Using PET-OMat-S in UPET, I searched for the strain along [0001] under uniaxial stress at which Mg5Co9P7 (P-6) has a transverse strain of 0.50 %, within 0.07 %. As for the grid, it covers -2, -1, +1 and +2 % and nothing in between, since no other settings could be run.

Starting at -1 %, the result is 0.34 %. Here the physics helps: a crystal that is stretched in one direction usually shrinks across it. With the current value too low, the search moves to -2 %, giving 0.69 %. Since -2 % and -1 % are adjacent settings and their results straddle 0.50 % without either landing within tolerance, there is nothing more to try. The nearest is -1 %, giving 0.34 %. Drawing a straight line between the two gives about -1.5 %.